## Adjustment of share of Nb replaced by Ta to set the lattice parameter a of Nb (bcc)

The lattice parameter a of Nb (bcc) was to be brought to 3.2747 Å, within 0.0007 Å, by choice of the share of Nb replaced by Ta. The runs used PBEsol in VASP 6.6.1. Only the settings 0, 25, 50, 75 and 100 % were available for the runs.

The search began at 50 %, which gave 3.2761 Å. Too high so far. One run alone could not show the direction, and a second was made at 100 %, with 3.2817 Å. The direction was wrong. The next run was placed on the other side, at 25 %, and gave 3.2725 Å. The search ended without a match. The settings 25 % and 50 % are neighbours, and their results bracketed 3.2747 Å, yet both fell outside the tolerance. The nearest was 50 %, at 3.2761 Å. Linear interpolation between them placed the target at about 40 %.